What share of S replaced by Se gives CaS (rock salt) the wanted longitudinal speed of sound

Target for CaS (rock salt): a longitudinal speed of sound of 5.723 km/s, within 0.080 km/s. I vary the share of S replaced by Se and calculate each setting with PBEsol in Quantum ESPRESSO 7.5. The settings available to me are 0, 25, 50, 75 and 100 %, and no others.

Run 1, at 25 %, gives 6.104 km/s. The value is above the target, but one point is not enough to know which way to go. At 0 % I get 6.631 km/s. Drawing a straight line through the last two results, I expect the target near 43 %. I run the closest setting, 50 %, and get 5.675 km/s. That is inside the tolerance, and I need no further runs.